Which of 11 crystals that contain lanthanum has a longitudinal speed of sound of 3.7 km/s, to within 0.1 km/s? To answer this, candidates are calculated one after another with PET-MAD-S 1.6, using UPET.

For all candidates the mean atomic mass is available in advance. The values are as follows.

| candidate | structure | mean atomic mass (u) |
|---|---|---|
| LaAl3Pd | I4mm | 65.3 |
| La3Pb7 | Cmmm | 186.7 |
| LaYB4C4 | P4/m | 31.9 |
| NaLaTeSe | R3m | 92.1 |
| LiLaGa3 | I-4m2 | 71.0 |
| LaAl8Cu4 | I4/mmm | 46.8 |
| Ba2LaTaO6 | Fm-3m | 69.1 |
| Li4La4Si5Ge | Cm | 56.9 |
| La4SbP3 | Pm-3m | 96.3 |
| La2Ga4Pd3Ir | P4mm | 106.8 |
| LaPd2Sn | P4/mmm | 117.6 |

Among crystals that contain lanthanum, earlier results indicate that a higher mean atomic mass mostly goes with a lower longitudinal speed of sound. The selection of candidates is guided accordingly. The search started from LaYB4C4, for which the calculated longitudinal speed of sound is 7.6 km/s. As the value is too high, the search moved to a higher mean atomic mass, taking LaPd2Sn (117.6 u). The outcome was 3.4 km/s. A linear estimate from the last two results suggests a mean atomic mass of roughly 111.5 u. The closest remaining candidate is La2Ga4Pd3Ir, with 106.8 u, whose calculation yielded 3.7 km/s. As this agrees with the target of 3.7 km/s, the crystal in question is the one sought, found after three runs.